# Determination of the strain along [0001] under uniaxial stress giving a set transverse strain for ZnBeS2 (P3m1)

The strain along [0001] under uniaxial stress is sought at which the transverse strain of ZnBeS2 (P3m1) comes to -0.248 %, within 0.050 %. The transverse strain is calculated with LDA in GPAW 26.7.0. Runs can be made only at -2, -1, +1 and +2 %.

The first run is at -1 % and gives 0.234 %. The value so far is too high. Since a crystal that is stretched in one direction usually shrinks across it, the next setting is +2 %, on the side this indicates. It gives -0.434 %. A straight line through the last two runs reaches the target at about +1.2 %. The nearest available setting is +1 %, which gives -0.224 %. The target is -0.248 %, and this result is within the tolerance. Total: three runs.